**Search over biaxial strain in the (0001) plane for the target mean nearest-neighbour distance of SrRu2O6 (P-31m)**

This memo records a search for the biaxial strain in the (0001) plane at which SrRu2O6 (P-31m) has a mean nearest-neighbour distance of 1.9688 Å, within 0.0007 Å, using LDA in SIESTA. The accessible settings are limited to -4.5, -3, -1.5 and 0 %.

Run 1 at 0 %: 1.9806 Å. Value so far: too high. Known behaviour: stretching a crystal usually moves its atoms apart. Next setting: -1.5 %, result 1.9737 Å. Drawing a straight line through the last two points puts the target near -2.6 %. The run at -3 %, the closest available setting, gives 1.9691 Å. The result meets the target of 1.9688 Å within tolerance. The search ends after three runs.